Among 17 crystals that contain carbon, which reaches an elastic constant C44 of 55 GPa to within 5 GPa? GPAW 26.7.0 calculations with PBEsol, one candidate at a time, will tell. Table: formation energy of each candidate, from earlier calculations.

\begin{tabular}{lrr}
\hline
candidate & structure & formation energy (eV/atom) \\
\hline
Sc2CS & P3m1 & -0.89 \\
Ti3TaC4 & Pm-3m & -0.90 \\
YB2C2 & P4/mbm & -0.51 \\
AlW3C2 & P6\_3/mmc & 0.08 \\
HfNbCN & P4/mmm & -1.17 \\
SiC & P6\_3mc & -0.25 \\
NbC & zinc blende & 0.02 \\
HfNbC2 & P4/mmm & -0.82 \\
Hf2TaNbC4 & P4/mmm & -0.84 \\
TiNb2AlC2 & P6\_3/mmc & -0.73 \\
Sc3AlC & Pm-3m & -0.63 \\
HfTiC2 & P4/mmm & -0.88 \\
TiSnC2 & P-4m2 & 0.38 \\
Nb4C3N & Pm-3m & -0.79 \\
TiSiC2 & P6\_3mc & -0.09 \\
Fe3GeC & Pm-3m & -0.04 \\
TaMoC2 & P4/mmm & -0.29 \\
\hline
\end{tabular}

Earlier results for crystals that contain carbon show that those with a higher formation energy mostly have a lower elastic constant C44. This guides the choice of candidates.

The first candidate is HfNbC2, with an elastic constant C44 of 181 GPa. The value exceeds the target, so the next candidate has a higher formation energy. AlW3C2, at 0.08 eV/atom, gives 108 GPa. Too high, so next comes a crystal with a higher formation energy: TiSnC2, at 0.38 eV/atom. It gives 58 GPa. It meets the target 55 GPa, and the search ends with this crystal.